# Finding the thickness of a film with (110) faces that gives AlGaCo2 (P4/mmm) a chosen surface energy

For AlGaCo2 (P4/mmm), the question is at which thickness of a film with (110) faces the surface energy reaches 1.752 J/m², within 0.008 J/m². Calculations with PBE in GPAW answer it one run at a time. The calculations can only be carried out at a fixed set of settings, namely 4.1, 6.1, 8.1 and 10.1 Å.

The first run, at 8.1 Å, gives 1.779 J/m². Since the result lies above the target and one run says nothing about the trend, a second run follows at 6.1 Å. The result is 1.812 J/m². Moving in that direction did not help, so we try 10.1 Å on the opposite side and obtain 1.755 J/m². This is close enough to the target of 1.752 J/m², so the search stops after three runs.